Task: find which of 14 crystals of four elements has a band gap of 2.07 eV, within 0.09 eV. Band gap is calculated one candidate at a time with PBE0@PBE in GPAW. Crystal structures were relaxed beforehand with PBE+D3(BJ). Mean atomic mass is already known for each candidate:

```json
[
  {"candidate": "AgAuICl", "structure": "Pmm2", "mean atomic mass (u)": 116.8},
  {"candidate": "Li2H2SeO", "structure": "Pm", "mean atomic mass (u)": 18.5},
  {"candidate": "LiAsNF", "structure": "R3m", "mean atomic mass (u)": 28.7},
  {"candidate": "Li3AuH4O4", "structure": "Cm", "mean atomic mass (u)": 23.8},
  {"candidate": "NaSbBr2Cl2", "structure": "Pm", "mean atomic mass (u)": 62.6},
  {"candidate": "Bi2Sb2Te3Se3", "structure": "Pm", "mean atomic mass (u)": 128.1},
  {"candidate": "Al4TeSe2S", "structure": "P3", "mean atomic mass (u)": 53.2},
  {"candidate": "W2Mo2SeS7", "structure": "Pm", "mean atomic mass (u)": 71.9},
  {"candidate": "Na2SnH6O6", "structure": "R-3", "mean atomic mass (u)": 17.8},
  {"candidate": "ZrHfSe2S2", "structure": "P2/m", "mean atomic mass (u)": 82.0},
  {"candidate": "Li2NbPS6", "structure": "R3", "mean atomic mass (u)": 33.0},
  {"candidate": "AgBiH4O4", "structure": "P2/m", "mean atomic mass (u)": 38.5},
  {"candidate": "LuAgH2F2", "structure": "R3m", "mean atomic mass (u)": 53.8},
  {"candidate": "HfSnSe2S2", "structure": "P3m1", "mean atomic mass (u)": 86.5}
]
```

The choice is guided by earlier results for crystals of four elements: where the mean atomic mass is higher, the band gap is mostly smaller.

First run: Li3AuH4O4, giving 3.79 eV.

The result is above target. Next is NaSbBr2Cl2, with a higher mean atomic mass of 62.6 u, giving 3.27 eV.

The value is too high. HfSnSe2S2, whose mean atomic mass is higher at 86.5 u, gives 2.03 eV.

The target is met within the tolerance, and this crystal ends the search.